The question for Mg2C (antifluorite) is at which strain along [001] under uniaxial stress its minimum direct gap reaches 1.888 eV, within 0.006 eV. We answer it with LDA calculations in GPAW. We can run the calculation at -3.6, -2.4, -1.2 and 0 %, but not at settings between these values.

The search begins at 0 %, with a result of 1.805 eV.

The first run already used the setting at the end of the range, and its value came out too low. Only settings on one side remain, so the next run used -1.2 %, which gave 1.846 eV.

The last two runs define a straight line that crosses the target at about -2.4 %. At -2.4 %, the closest setting we can use, the result is 1.886 eV.

This result is inside the tolerance, so the search is complete.